## Finding the biaxial strain in the (001) plane that gives GaAl3N4 (P-43m) the wanted volume per atom

To find the biaxial strain in the (001) plane that brings the volume per atom of GaAl3N4 (P-43m) to 10.50 Å³, within a tolerance of 0.02 Å³, a sequence of PBEsol calculations was run with VASP. Calculations are available only at -3, -2, -1 and 0 %, so the answer has to be drawn from these settings.

The search begins at 0 %, where the result is 10.70 Å³. The result so far was too high, and since stretching a crystal usually gives it more volume, the next run used -1 %, which gave 10.60 Å³. A straight line through the last two runs reaches the target at about -2.0 %, and the nearest available setting, -2 %, gives 10.49 Å³. The result is therefore close enough to the target, and the search concluded after three runs.